Here the search runs over 10 crystals of two elements. The aim is an isotopically pure lattice thermal conductivity at 300 K of 79.2 W/(m K), within 6.0 W/(m K), and each candidate is calculated separately with r2SCAN in VASP.

We begin from the transverse speed of sound of the candidates, available from earlier calculations and listed below.

| candidate | structure | transverse speed of sound (km/s) |
|---|---|---|
| BAs | zinc blende | 5.1 |
| CaF2 | fluorite | 3.7 |
| InP | zinc blende | 2.7 |
| SrO | rock salt | 3.5 |
| MoN2 | P6_3/mmc | 5.5 |
| SnO2 | rutile | 3.8 |
| TiO2 | I4_1/amd | 4.0 |
| Rb2O | antifluorite | 1.6 |
| InAs | zinc blende | 2.3 |
| Si7Ge | Amm2 | 5.0 |

For crystals of two elements, previous results indicate that the transverse speed of sound and the isotopically pure lattice thermal conductivity at 300 K tend to rise together, those with a higher transverse speed of sound mostly having a higher isotopically pure lattice thermal conductivity at 300 K. We use this to pick candidates.

First we calculate Rb2O, which gives 2.8 W/(m K). Since the value is too low, the next candidate is InAs, with a higher transverse speed of sound of 2.3 km/s. Its result is 27.2 W/(m K). Joining the last two results by a straight line, we expect the target at a transverse speed of sound of about 3.8 km/s. Among those left, SnO2 (3.8 km/s) is nearest and gives 49.1 W/(m K). Too low. Following the rule of thumb, we choose TiO2, whose transverse speed of sound of 4.0 km/s is higher, and find 11.5 W/(m K). Against expectation, TiO2 ends up further from the target. The transverse speed of sound is a guide, not a law, and the search continues. To bring the value up, we move to a higher transverse speed of sound and take Si7Ge, at 5.0 km/s. The calculation gives 82.3 W/(m K). With this, the crystal that matches the target of 79.2 W/(m K) has been found.